I look for a formation energy of −0.3271 eV/atom, within 0.0500 eV/atom, among 13 crystals of space group C2. Each candidate is calculated separately with PBE in VASP 6.6.1. Known mean nearest-neighbour distances of the candidates, from earlier calculations:

```json
[
  {"candidate": "Hf3Si3N8", "mean nearest-neighbour distance (Å)": 1.81},
  {"candidate": "YScAl2In2N6", "mean nearest-neighbour distance (Å)": 2.15},
  {"candidate": "Ta4Nb2CN2", "mean nearest-neighbour distance (Å)": 2.17},
  {"candidate": "Cd4CuAuSn4", "mean nearest-neighbour distance (Å)": 2.77},
  {"candidate": "LiAlSiGeO6", "mean nearest-neighbour distance (Å)": 1.74},
  {"candidate": "Mg2Cd2P2BrCl", "mean nearest-neighbour distance (Å)": 2.48},
  {"candidate": "TaNb5Al4Mo6", "mean nearest-neighbour distance (Å)": 2.61},
  {"candidate": "Al8Cu3Ir", "mean nearest-neighbour distance (Å)": 2.52},
  {"candidate": "VCoNi3Mo", "mean nearest-neighbour distance (Å)": 2.53},
  {"candidate": "VCo3NiMo", "mean nearest-neighbour distance (Å)": 2.52},
  {"candidate": "Na4IrRuO6", "mean nearest-neighbour distance (Å)": 2.13},
  {"candidate": "AlGaN2O8", "mean nearest-neighbour distance (Å)": 1.46},
  {"candidate": "RbKBi2O4", "mean nearest-neighbour distance (Å)": 2.29}
]
```

My choice follows earlier results for crystals of space group C2, in which the formation energy is mostly higher where the mean nearest-neighbour distance is larger.

Mg2Cd2P2BrCl comes first. It gives −0.7283 eV/atom.

That is below the target. Next is TaNb5Al4Mo6, with a larger mean nearest-neighbour distance of 2.61 Å. Result: −0.2281 eV/atom.

A linear estimate gives a mean nearest-neighbour distance of about 2.58 Å. Among the remaining candidates, VCoNi3Mo is closest with 2.53 Å. It gives −0.1284 eV/atom.

VCoNi3Mo went the wrong way, contrary to the rule of thumb. The mean nearest-neighbour distance does not decide everything. The search goes on. As the result exceeds the target, the next candidate should have a smaller mean nearest-neighbour distance. Al8Cu3Ir, at 2.52 Å, is chosen and yields −0.2983 eV/atom.

This crystal fits, which ends the search.